We want the strain along [001] under uniaxial stress at which VRh3 (Cu3Au type) has a Fermi velocity of 4.75 ×10⁵ m/s, with a tolerance of 0.01 ×10⁵ m/s. Each run is a PBEsol calculation in GPAW 26.7.0. Only the following settings can be used in a run: 0, +0.8, +1.6 and +2.4 %.

Run 1 is at 0 % and gives 4.78 ×10⁵ m/s. The result of the first run, made at the edge of the range of settings, was above the target. This leaves settings on one side only. Of these, +1.6 % is run next, with the result 4.71 ×10⁵ m/s. A straight line through the last two runs reaches the target at about +0.69 %. The nearest available setting is +0.8 %, and it gives 4.75 ×10⁵ m/s. This is within the tolerance, so the search ends.